We have 8 crystals of space group P6_3/mcm and want one with a formation energy of -0.7481 eV/atom, give or take 0.0200 eV/atom. The formation energy is obtained from LDA calculations in CP2K, for one candidate after another. For reference, the table below lists the mean nearest-neighbour distance of every candidate, taken from earlier calculations.

| candidate | mean nearest-neighbour distance (Å) |
|---|---|
| B2SbN3 | 1.5630 |
| InB2N3 | 1.5534 |
| Zr5GaSn3 | 2.8167 |
| Zr5Sb3As | 2.8022 |
| Zr5SiSb3 | 2.7886 |
| ScB2N3 | 1.5391 |
| Zr5AlSn3 | 2.8307 |
| AlB2N3 | 1.5059 |

The choice is guided by what earlier results show for crystals of space group P6_3/mcm, namely that a larger mean nearest-neighbour distance mostly comes with a higher formation energy.

Our first choice is ScB2N3. Its formation energy is -1.2512 eV/atom. The result lies below the target. We therefore move to Zr5Sb3As, with a larger mean nearest-neighbour distance of 2.8022 Å, and obtain -0.9438 eV/atom. That is too low, so next we take a crystal with a larger mean nearest-neighbour distance: Zr5AlSn3, whose mean nearest-neighbour distance is 2.8307 Å. It gives -0.6756 eV/atom. To bring the value down, we pick Zr5GaSn3, whose mean nearest-neighbour distance of 2.8167 Å is smaller. This yields -0.7471 eV/atom. This is the crystal we were looking for, and the search ends here.